For TaNbC (P3m1), the share of Nb replaced by V is varied until the lattice parameter a equals 3.096 Å within 0.001 Å. All runs use r2SCAN in VASP. Runs can be performed at the following settings only: 0, 11.11, 16.67 and 25 %.

A first run at 11.11 % gives 3.110 Å. The result exceeds the target. To learn the direction, a second run is made at 0 %. It gives 3.123 Å. A linear estimate from the last two runs puts the target near 23.1 %. The closest setting available is 25 %, which gives 3.096 Å. The target is reached within the tolerance, and the search is stopped.

The runs are collected in the following table, in the order in which they were carried out.

| share replaced (%) | a (Å) |
|---|---|
| 11.11 | 3.110 |
| 0 | 3.123 |
| 25 | 3.096 |